# Tuning the lattice parameter a of MgZnSn2O6 (R3) through the pressure

In this section I look for the pressure that brings the lattice parameter a of MgZnSn2O6 (R3) to 5.2952 Å, within 0.0030 Å, with calculations done in SevenNet 0.13.0 at the SevenNet-0 level. Only the settings 0, 2, 4, 6 and 8 GPa were available for the runs.

A first run was made at 0 GPa and gave 5.3488 Å.

It is known that pressure usually shortens the lattice parameters. As the current value was too high, this pointed towards 2 GPa, and that run returned 5.3301 Å.

A straight line through the last two runs reaches the target at about 5.7 GPa, so the next run was made at the nearest available setting, 6 GPa, which gives 5.2970 Å.

This is close enough to the target of 5.2952 Å, so the search ended after three runs.